We sought the biaxial strain in the (0001) plane at which Zn5CdS6 (P3m1) had a volume per atom of 20.780 Å³, within 0.030 Å³, and answered the question with Stillinger-Weber in LAMMPS. Calculations could be performed at 0, +1, +2 and +3 %, and at these settings alone.

Starting at +3 %, the calculation gave 21.207 Å³. Because stretching a crystal usually gives it more volume, and the value up to this point was too high, +2 % was taken as the next setting. It yielded 20.995 Å³.

A linear estimate from the last two runs placed the target near +1.0 %. The run was made at the nearest available setting, +1 %, and gave 20.780 Å³. Since the value was within the tolerance, the search concluded, having required three runs in all.